The question here is what pressure brings the volume per atom of ScInN2 (P3m1) to 13.013 Å³, to within 0.070 Å³. Calculations with LDA in CP2K 2026.2 answer it. For this check, the available settings are 0, 3, 6, 9 and 12 GPa, so the answer has to come from one of those.

Run 1 at 0 GPa comes out at 14.464 Å³. The value so far is too high. Since pressure lowers the volume per atom, the next run goes to 3 GPa, which gives 14.174 Å³. The last two runs, joined by a straight line, hit the target at roughly 15.0 GPa. 12 GPa is the nearest setting I can use, and it gives 12.823 Å³. The results at 3 GPa and 12 GPa bracket the target. The run at 9 GPa, which lies between them, gives 13.005 Å³. With 13.005 Å³ at 9 GPa, the target is met. The search took four runs in all.